Among 11 crystals that contain iron, one is to be found whose longitudinal speed of sound equals 4.80 km/s within a tolerance of 0.04 km/s. The candidates are calculated one after another, with EAM in LAMMPS 22 Jul 2025.

For each candidate, the volume per atom has been calculated previously. These values are collected in the table.

| candidate | structure | volume per atom (Å³) |
|---|---|---|
| Fe3Co2Ni | P4/mmm | 11.424 |
| Fe2CoNi2 | I4/mmm | 11.241 |
| Fe2Ni4PdPt | Amm2 | 11.909 |
| FeNi2Pd | R3m | 12.249 |
| FeNiPdPt | Pmmm | 12.871 |
| Fe3Co3Ni5Pt | Pm | 11.284 |
| Fe7Ni | Cmmm | 11.712 |
| Fe2CoPd3 | Amm2 | 13.277 |
| FeCo4Ni4 | I4/mmm | 11.075 |
| TaFe2W | Heusler | 13.683 |
| FeCoNi8PdPt | Pm | 11.514 |

The selection is guided by earlier results for crystals that contain iron, in which a larger volume per atom mostly accompanies a lower longitudinal speed of sound. The first candidate chosen is Fe7Ni. Its longitudinal speed of sound is calculated as 5.73 km/s. A value above the target calls for a crystal with a larger volume per atom. The choice falls on TaFe2W (13.683 Å³), which yields 4.81 km/s. This crystal is therefore the one sought, and the search is ended.